WO3 (ReO3 type): adjusting the strain along [111] under uniaxial stress to set the density

Runs with PBE in CP2K were used to locate the strain along [111] under uniaxial stress at which the density of WO3 (ReO3 type) equals 6.953 g/cm³ to within 0.005 g/cm³. Runs are restricted to the following settings: -2.4, -1.2, 0, +1.2 and +2.4 %.

The first run is at 0 % and gives 6.974 g/cm³. So far the value is too high. The next setting follows from the fact that stretching a crystal usually lowers its density, which points to +2.4 %. Its result is 6.929 g/cm³. From the last two runs, a linear estimate lands at about +1.1 %. At +1.2 %, the closest setting available, the result is 6.951 g/cm³. The value is acceptably close to 6.953 g/cm³, so no further runs are needed.

Here are all the runs described above, in the order they were made:

```
strain (%)  density (g/cm³)
0                     6.974
2.4                   6.929
1.2                   6.951
```